Out of 12 crystals of three elements, one is sought whose phonon-limited resistivity at 300 K equals 26.5 μΩ cm within 2.0 μΩ cm. The phonon-limited resistivity at 300 K is computed candidate by candidate with r2SCAN in the unnamed plane-wave code. Earlier calculations give the Drude plasma energy of each candidate. The values are listed below.

```
candidate	structure	Drude plasma energy (eV)
TaNbGe	P3m1	4.5
HfWSi	Ima2	2.8
AlGa2Co2	P-3m1	4.9
Cu2SnSb	P-6m2	7.2
ScRh3B	Pm-3m	3.7
NbVMo2	F-43m	7.5
TaW2Mo3	P4/mmm	7.0
Al3PtRu2	P4/mmm	5.6
TiTaW2	P4mm	6.4
Ta3WSi2	Fmm2	4.0
CaCo2Ge2	I4/mmm	3.8
TiTaN	P4/nmm	3.7
```

Earlier work on crystals of three elements links the Drude plasma energy to the phonon-limited resistivity at 300 K inversely. Where the Drude plasma energy is higher, the phonon-limited resistivity at 300 K mostly falls. This guides the selection.

The calculation begins with Cu2SnSb and yields 10.3 μΩ cm.

The value falls short of the target, so the search moves to a lower Drude plasma energy. The next candidate, Al3PtRu2, has 5.6 eV. It yields 7.3 μΩ cm.

Contrary to the expected trend, Al3PtRu2 takes the value further from the target. This shows that the Drude plasma energy is not the only factor. The search continues. Since the result is too low, a candidate with a lower Drude plasma energy is chosen. TiTaN has a Drude plasma energy of 3.7 eV and gives 33.0 μΩ cm.

Fitting a straight line through the last two results points to a Drude plasma energy of about 4.2 eV. Ta3WSi2 is the closest candidate left, at 4.0 eV, and gives 45.4 μΩ cm.

For Ta3WSi2, the value moved the wrong way. The Drude plasma energy alone does not determine the result. Further candidates are examined. Since the result is too high, a candidate with a higher Drude plasma energy is chosen. AlGa2Co2 has a Drude plasma energy of 4.9 eV and gives 18.0 μΩ cm.

The last two results define a straight line that meets the target at a Drude plasma energy near 4.6 eV. The candidate TaNbGe, with 4.5 eV, comes closest. The calculation gives 24.8 μΩ cm.

This crystal meets the target of 26.5 μΩ cm within the tolerance. Six runs were needed in total.